This workflow searches 12 crystals that contain sulfur for one whose minimum direct gap equals 0.59 eV to within 0.08 eV, calculating candidates one after another with PBEsol in VASP. The following table gives the formation energy of the candidates, taken from calculations made earlier.

```
candidate            formation energy (eV/atom)
CdSO4 (Pmn2_1)                           -1.463
CsKS (half-Heusler)                      -1.034
BaZrS3 (P3m1)                            -1.639
Zr3HfS8 (Amm2)                           -1.392
Li2Mg2CS (P4mm)                          -0.298
LiPSO (P3m1)                             -0.786
MgPb2S3 (Immm)                           -0.805
Mg2HgSe2S (I-4m2)                        -0.922
Cd3Te2S (I-4m2)                          -0.429
MgZn3S4 (Pm)                             -0.953
ZnPbS2 (P3m1)                            -0.488
CuAgHgSiS4 (I-4)                         -0.392
```

Among crystals that contain sulfur, earlier results show that those with a higher formation energy mostly have a smaller minimum direct gap. This guides the choice of the next candidate.

1. For CuAgHgSiS4, the first crystal calculated, the minimum direct gap is 0.39 eV.
2. Since the result lies below the target, a crystal with a lower formation energy is taken next: ZnPbS2, at -0.488 eV/atom, which gives 1.45 eV.
3. Drawing a straight line through the two most recent results places the target near a formation energy of -0.410 eV/atom. The nearest remaining crystal is Cd3Te2S, at -0.429 eV/atom, which yields 0.50 eV.

No crystal found in the search reaches 0.59 eV, and the workflow therefore closes after three runs. Following the rule used to choose candidates, and in light of the values already computed, the formation energy of the wanted crystal is expected to lie between -0.488 eV/atom and -0.429 eV/atom. None of the untried candidates does, so the search ends with Cd3Te2S's 0.50 eV as the closest result.